The question is which thickness of a film with (001) faces brings the band gap of SiGeN2O (P2_1) to 2.57 eV, within 0.01 eV. Calculations with WC in SIESTA answer it. The geometries are PBEsol-relaxed. The available settings are 4.8, 9.6, 14.4 and 19.2 Å. No others can be run.

The first run, at 14.4 Å, gives 2.80 eV. The value exceeds the target. One run cannot show which way to go. A second run at 4.8 Å gives 2.57 eV. This matches the target within the tolerance. The search ends here.